# Identifying, among crystals that contain sodium, a crystal with a specified band gap

To find a crystal with a band gap of 0.866 eV, within 0.100 eV, among 8 crystals that contain sodium, the candidates are calculated successively with PBEsol in FLEUR. Prior to these calculations, all structures were relaxed with PBE.

The following table lists the candidates together with their known mean atomic mass.

| candidate | mean atomic mass (u) |
|---|---|
| NaCuAs (P6_3/mmc) | 54 |
| Na2Sb2TeS3 (Cm) | 64 |
| NaZnF3 (cubic perovskite) | 29 |
| NaLaAsI (P4/mmm) | 91 |
| NaS (P6_3/mmc) | 28 |
| Na3LiBr4 (P-43m) | 49 |
| CsNaCd8Bi6 (Pmmm) | 144 |
| Na3ICl2 (P-3m1) | 44 |

Previous results for crystals that contain sodium indicate that the band gap is mostly smaller where the mean atomic mass is higher. This relation informs the selection. For Na3ICl2, the first candidate, the calculation yields 2.846 eV. The result lies above the target. A candidate with a higher mean atomic mass is therefore selected, namely NaLaAsI, at 91 u, and its calculation yields 0.225 eV. Since the value falls short of the target, the next candidate should have a lower mean atomic mass. The choice falls on Na2Sb2TeS3 (64 u), which gives 0.811 eV. This crystal is therefore the one sought, and the search ends.